Among 16 elemental crystals, a crystal with an elastic constant C11 of 193 GPa (tolerance 9 GPa) is sought. Each candidate is calculated separately with CHGNet 0.3.0 in the chgnet package. For each candidate, the volume per atom from earlier calculations is as follows.

| candidate | volume per atom (Å³) |
|---|---|
| Ag (fcc) | 17.985 |
| Ti (hcp) | 17.436 |
| Cu (fcc) | 11.829 |
| Ta (bcc) | 18.362 |
| Sc (fcc) | 24.654 |
| In (bcc) | 28.139 |
| Pd (fcc) | 15.444 |
| Al (fcc) | 16.525 |
| Ru (hcp) | 13.961 |
| Rh (fcc) | 14.231 |
| Ag (bcc) | 18.008 |
| V (bcc) | 13.451 |
| Si (diamond) | 20.359 |
| Fe (bcc) | 11.540 |
| S (Pm-3m) | 16.828 |
| Au (bcc) | 18.182 |

In earlier results for elemental crystals, crystals with a larger volume per atom mostly had a lower elastic constant C11, and this is used to direct the search. The search begins with Al, which gives 61 GPa. Below target. Selecting a smaller volume per atom: Cu, volume per atom 11.829 Å³, result 189 GPa. The value lies within the tolerance around the target of 193 GPa, so this crystal is the one sought.